Target: a minimum direct gap of 2.00 eV, within 0.09 eV. Candidates: 9 crystals that contain lead. Method: HSE06@PBE in GPAW, one candidate per run. Before these calculations, all structures had been relaxed with PBE.

The mean atomic mass is already known for every candidate:

\begin{tabular}{lrr}
\hline
candidate & structure & mean atomic mass (u) \\
\hline
SrPbTe2 & R-3m & 138 \\
CdPb5Se2S4 & C2/m & 120 \\
PbZrO3 & I4/mcm & 69 \\
Tl2SnPbI6 & P4/mmm & 150 \\
SiPbO4 & C222\_1 & 50 \\
RbPb2IO6 & Fm-3m & 72 \\
CsPbI2Cl & P4/mmm & 126 \\
NbInPb2O6 & Amm2 & 72 \\
Ge3PbTe2SeS & Pm & 99 \\
\hline
\end{tabular}

Among crystals that contain lead, earlier results link a higher mean atomic mass to a smaller minimum direct gap in most cases. The search uses this. The first candidate is NbInPb2O6, with a minimum direct gap of 3.92 eV. A higher mean atomic mass should lower the result, so SrPbTe2 (138 u) follows and gives 2.06 eV. This crystal is the one sought, and the search ends.